Looking for the pressure that gives Mg3Zn2O5 (I4/mmm) a minimum direct gap of 3.465 eV (within 0.040 eV). Using PBE+D3 in VASP 6.6.1. The available settings are 0, 5, 10 and 20 GPa. Nothing in between can be run.

Started at 0 GPa. Result: 3.052 eV. The first run used the setting at one end of the range. Its value was too low. Only settings on one side are left, so 5 GPa is next. It gives 3.279 eV.

From a straight line through the last two results: about 9.1 GPa. Nearest setting, 10 GPa, gives 3.489 eV. This is within the tolerance of the target. The search ends.